Exercise: find the biaxial strain in the (001) plane for which the band gap of Al2InN3 (Cmc2_1) equals 1.780 eV to within 0.020 eV. We use PBE, as implemented in VASP. Only the settings -1.5, 0, +1.5 and +3 % are available for the calculations.

At 0 %, the calculation gives 2.161 eV. The result is above the target. To learn which way the value moves, we run at +3 %. This gives 1.776 eV. The result agrees with the target 1.780 eV within the tolerance. We stop after two runs. Interpolation between the calculated points gives about +2.97 % for exactly 1.780 eV.